Screening crystals that contain phosphorus for a chosen density

There are 8 crystals that contain phosphorus to choose from. We want a density of 4.30 g/cm³, with a tolerance of 0.04 g/cm³. CP2K 2026.2 computes one candidate at a time with PBE+D3(BJ). Below, each candidate appears with its known mean atomic mass.

| candidate | structure | mean atomic mass (u) |
|---|---|---|
| AlGaInP3 | Imm2 | 50.7 |
| Ga3InP4 | R3m | 56.0 |
| GaInP2 | R3m | 61.6 |
| GaAlP2 | P3m1 | 39.7 |
| Ga3SbP2 | Imm2 | 65.5 |
| AlGaPN | Pmm2 | 35.4 |
| BP | WC type | 20.9 |
| Al2SbP | R3m | 51.7 |

Earlier results for crystals that contain phosphorus show a pattern. Those with a higher mean atomic mass mostly have a higher density. This guides the choice.

1. First candidate: GaInP2, with a density of 4.45 g/cm³.
2. Too high. The next candidate needs a lower mean atomic mass. We take Ga3InP4, at 56.0 u. The result is 4.29 g/cm³.

This matches the target of 4.30 g/cm³. The crystal sought is found after two runs.